### A target ionisation energy among films with (010) faces

This search covers 10 films with (010) faces. The goal is an ionisation energy of 5.655 eV, within 0.070 eV. Each candidate is calculated in turn with LDA in GPAW.

For reference, the table gives the mean nearest-neighbour distance of all candidates. The numbers are from earlier calculations.

```
candidate       crystal structure    film  mean nearest-neighbour distance (Å)
Ga3AlAs4(010)                  Cm   5.9 Å                               2.4201
NbAlO4(010)                  Cmmm   9.7 Å                               1.8839
GeSnS2(010)                    Cm   5.8 Å                               2.4156
Al2GaP3(010)                 Imm2  17.5 Å                               2.3397
V2Mn2O7(010)                 C2/m   4.3 Å                               1.7533
AlIn2As2P(010)                 Cm   8.3 Å                               2.4263
Ga3AsP2(010)                 Imm2   5.8 Å                               2.3583
GeSe2(010)                   Fdd2  15.5 Å                               2.3642
Si2GeN4(010)               P2_1/m   5.9 Å                               1.6865
Ge2SiN4(010)               P2_1/m   7.5 Å                               1.7377
```

Among films with (010) faces, a larger mean nearest-neighbour distance usually goes with a lower ionisation energy. The search uses this to pick the next candidate.

First, Ga3AlAs4(010) is calculated. It gives 5.551 eV. This lies below the target. Next is Ga3AsP2(010), whose mean nearest-neighbour distance is smaller, at 2.3583 Å. Its result is 5.328 eV. The result for Ga3AsP2(010) moved away from the target, against the rule of thumb. So the mean nearest-neighbour distance is not all that counts. The search goes on. To raise the result, Al2GaP3(010) is tried, with a smaller mean nearest-neighbour distance of 2.3397 Å. It gives 5.696 eV. The search is complete after three runs. This crystal meets the target.